To find the biaxial strain in the (0001) plane that brings the mean nearest-neighbour distance of GaInAsP (R3m) to 2.4605 Å within 0.0020 Å, runs with GFN1-xTB in tblite are made at several settings. Runs could be performed at -2.4, -1.2, 0, +1.2 and +2.4 % and at no other settings.

The first run, at +1.2 %, gives 2.4809 Å. The value so far was too high. Since stretching a crystal usually moves its atoms apart, the next run moved to −1.2 %, which gave 2.4667 Å. By a linear estimate from the last two runs, the target lies at about −2.2 %. At −2.4 %, the nearest setting available, the value is 2.4551 Å. Although the results for −2.4 % and −1.2 % enclose the target of 2.4605 Å, neither lies within the tolerance, and no setting between them is available. The nearer one, −2.4 %, gives 2.4551 Å. Interpolating linearly suggests a setting of about −1.8 %.